The search described here concerns the thickness of a film with (001) faces at which the minimum direct gap of LiScO2 (P4_12_12) attains 3.593 eV, allowing a deviation of 0.010 eV. It relies on calculations with PBEsol, run in CP2K 2026.2. For this purpose, computations are limited to the values 4.9, 6.6, 8.2 and 9.9 Å.

The starting point is 8.2 Å, which gives 3.551 eV. The result lies below the target. Since one run alone does not show which way to go, a further calculation follows at 4.9 Å. It yields 3.342 eV.

The previous run departed further from the target. The search accordingly continues at 9.9 Å, in the opposite direction, and returns 3.598 eV. This value lies within the tolerance, and the search concludes.